Biaxial strain in the (0001) plane needed for the target minimum direct gap of Ba3SrTa2O9 (P-3m1)

Goal: the biaxial strain in the (0001) plane at which the minimum direct gap of Ba3SrTa2O9 (P-3m1) reaches 3.53 eV, within 0.02 eV. Calculations with LDA in VASP answer this. At present, runs can be done only at -4.5, -3, -1.5 and 0 %.

At −3 %, the first run gives 3.35 eV. The value is too low, but a single run cannot tell which way to move. At 0 % we get 3.52 eV. The result meets the target of 3.53 eV within tolerance, and the search is complete.